# The density of states near the Fermi level of crystals of space group R-3m that contain nickel and the search for a specified value

Among 9 crystals of space group R-3m that contain nickel, one with a density of states near the Fermi level within 0.03 states/eV per atom of 0.27 states/eV per atom is sought. Calculations are performed with r2SCAN in VASP 6.6.1 for a single candidate at a time. Structural relaxation was carried out beforehand with a different method, PBEsol. For all candidates, the mean atomic mass is available in advance, as shown below.

```
candidate  mean atomic mass (u)
CoNiSi4                      38
CoNi2Pt                      93
NiPt                        127
Ni3Ag2                       78
Ni2Cu2Ir                     87
NiIrSi4                      61
Al3Ni                        35
MnNiSe2                      68
FeCoNi2                      58
```

For crystals of space group R-3m that contain nickel, earlier results indicate that the density of states near the Fermi level is mostly higher where the mean atomic mass is higher. This trend is used to choose the next candidate.

The search begins with Ni2Cu2Ir, which gives 0.94 states/eV per atom.

This is too high, so a crystal with a lower mean atomic mass is taken next. The choice is Al3Ni, with a mean atomic mass of 35 u, and it gives 0.28 states/eV per atom.

Accordingly, this is the crystal sought, and the search is concluded.